Exercise: at which strain along [100] under uniaxial stress does the mean nearest-neighbour distance of Si3Ge2Sn (Imm2) reach 2.422 Å, within 0.001 Å? We answer this with calculations using PBEsol in GPAW 26.7.0. The allowed settings are -2.4, -1.6, -0.8 and 0 %. We cannot run a calculation at any other setting.

The first setting is 0 %. The value there is 2.435 Å. The value so far is too high. We know that stretching a crystal usually moves its atoms apart. So the next setting is -1.6 %, on the side this points to. It gives 2.426 Å. The last two runs define a straight line. On it, the target lies at roughly -2.31 %. The closest setting we can use is -2.4 %, which gives 2.422 Å. This is within the tolerance, so the search ends.